# Search among crystals that contain gallium for a target minimum direct gap

Among 11 crystals that contain gallium, a crystal with a minimum direct gap of 0.69 eV, within 0.10 eV, is sought. Calculations with r2SCAN in GPAW 26.7.0 are carried out for one candidate after another. The geometries were taken from an earlier relaxation with PBE. Below, the mean atomic mass, already known for every candidate, is listed.

| candidate | mean atomic mass (u) |
|---|---|
| YGaPbO4 (I4mm) | 61.40 |
| Sc2GaInO6 (P-3m1) | 37.04 |
| Al2GaInP4 (Pm) | 45.30 |
| Ga3In3AsP5 (P3m1) | 65.29 |
| Ga5InN6 (P2/m) | 45.62 |
| AlGa2As3 (P3m1) | 65.20 |
| SrYGaO4 (I4mm) | 44.32 |
| AlGaInAs3 (P3m1) | 72.72 |
| Ga2Au2Te3Se (Fmm2) | 124.39 |
| GaAl3N4 (P3m1) | 25.84 |
| LaYGa2O6 (R32) | 46.33 |

For crystals that contain gallium, earlier results indicate that the minimum direct gap mostly falls as the mean atomic mass rises. Candidates were therefore chosen on this basis.

The calculation for the first candidate, SrYGaO4, yields 4.77 eV. The last value lies above the target. Moving to a higher mean atomic mass, Ga2Au2Te3Se (124.39 u) is calculated, and 0.41 eV is obtained. With the result too low, Ga3In3AsP5 is taken next, as its mean atomic mass of 65.29 u is lower. It gives 0.48 eV. The last value lies below the target. Moving to a lower mean atomic mass, YGaPbO4 (61.40 u) is calculated, and 1.94 eV is obtained. Since the value is too high, a candidate with a higher mean atomic mass is chosen. AlGa2As3 (65.20 u) gives 1.02 eV. The search was stopped after five runs. A mean atomic mass between 65.20 u and 65.29 u is expected for the wanted crystal, as inferred from the results collected and from the rule followed in the search. None of the candidates left untried lies in that interval. Of the crystals computed, Ga3In3AsP5 came closest, with 0.48 eV.